# Which of the crystals that contain ruthenium reaches the wanted mean nearest-neighbour distance?

Among 11 crystals that contain ruthenium, we look for a mean nearest-neighbour distance of 2.4358 Å, within 0.0300 Å. One candidate at a time, PBEsol calculations in the unnamed code give the mean nearest-neighbour distance. The following table gives the mean atomic mass, known in advance, for each candidate.

| candidate | structure | mean atomic mass (u) |
|---|---|---|
| Ru4SiGe | P4/mmm | 84.2 |
| Ru6MoSi6 | P6/mmm | 67.0 |
| AlRu | WC type | 64.0 |
| TiAlRuW | F-43m | 89.9 |
| TaRu2Sn | Heusler | 125.4 |
| Sr3Ru2O7 | I4/mmm | 48.1 |
| NbRu2PbO6 | P4/mmm | 59.8 |
| TiRuW2O8 | Cm | 53.7 |
| Fe2Ni2Ru | R-3m | 66.0 |
| CaRuO3 | Pnma | 37.8 |
| KMnRuAs2 | I-4m2 | 69.0 |

Earlier results for crystals that contain ruthenium show that those with a higher mean atomic mass mostly have a larger mean nearest-neighbour distance. We use this to guide the choice.

Our first calculation, for NbRu2PbO6, yields 2.0727 Å. The value falls short, and TiAlRuW (mean atomic mass 89.9 u, which is higher) comes next, giving 2.6780 Å. From the last two points, a straight line gave about 77.9 u for the mean atomic mass at the target. Ru4SiGe, with 84.2 u, was nearest among those left and gave 2.4182 Å. This crystal meets the target of 2.4358 Å, so the search ends after three runs.